Which biaxial strain in the (0001) plane brings the minimum direct gap of TiMnO3 (R3c) to 0.64 eV? We accept anything within 0.01 eV. To find out, we run PBEsol in GPAW. Nothing between the listed points is computed. The available settings are -2.4, -1.6, -0.8 and 0 %.

Start with 0 %. The value comes out at 0.85 eV. With the extreme setting yielding an excessive value in the first run, the remaining candidates all lie on a single side. The subsequent calculation at −1.6 % returns 0.72 eV.

A linear estimate from the last two points puts the target near −2.58 %. We run at −2.4 %, the closest available setting. That gives 0.64 eV. This is close enough to 0.64 eV. We are done, after three runs.